This section locates, by PBEsol calculations in VASP, the biaxial strain in the (010) plane for which the minimum direct gap of La2TaSbO8 (Cm) equals 3.481 eV within 0.006 eV. Calculations are available only at -1, 0, +1 and +2 %.

Starting at 0 %, we obtain 3.462 eV. This is below the target, and a single run does not show which way to move, so a second run is made at +2 %. It gives 3.392 eV. A straight line through the last two runs reaches the target at about −0.5 %. The nearest available setting, −1 %, gives 3.493 eV. Although 3.481 eV falls between the results for the adjacent settings −1 % and 0 %, neither lies within the tolerance. The closest result is 3.493 eV, from −1 %. A linear estimate between the two places the target at about −0.6 %.

The following table summarizes all runs in the order in which they were carried out.

| strain (%) | minimum direct gap (eV) |
|---|---|
| 0 | 3.462 |
| 2 | 3.392 |
| −1 | 3.493 |